# Search among crystals that contain barium by density

Among 11 crystals that contain barium, a crystal with a density of 7.520 g/cm³ within 0.100 g/cm³ is sought. The density is calculated for one candidate at a time, with MACE-MPA-0 in MACE. Each candidate is listed below with its known mean atomic mass.

| candidate | structure | mean atomic mass (u) |
|---|---|---|
| BaPd4O8 | R-3m | 53.15 |
| BaCaZrTiO6 | F-43m | 41.25 |
| BaSrNbO4 | I4mm | 54.55 |
| BaCuF4 | Cmc2_1 | 46.14 |
| Ba2SiGeO6 | Fm-3m | 47.14 |
| BaSrHfSnO6 | I-4 | 61.81 |
| Ba4Bi3 | I-43d | 168.04 |
| BaCaZnN2 | Cmcm | 54.16 |
| Ba2HfTiO6 | Pmm2 | 59.70 |
| BaCaMg4P4 | P2/m | 39.85 |
| BaAgBi | P6_3/mmc | 151.39 |

Among crystals that contain barium, a higher mean atomic mass has mostly gone with a higher density in earlier results. The choice of candidate is guided by this.

For Ba2SiGeO6, the first candidate, a density of 6.526 g/cm³ is obtained. A higher mean atomic mass is sought because the last value is too low. The candidate Ba2HfTiO6 (59.70 u) is taken and gives 6.988 g/cm³. A linear estimate from the last two results places the target at a mean atomic mass near 74.16 u. The closest remaining candidate is BaSrHfSnO6, at 61.81 u, which yields 7.198 g/cm³. With the result too low, BaAgBi is calculated next, as its mean atomic mass of 151.39 u is higher. The value obtained is 7.472 g/cm³. The crystal sought is thereby found, and no further candidates are examined.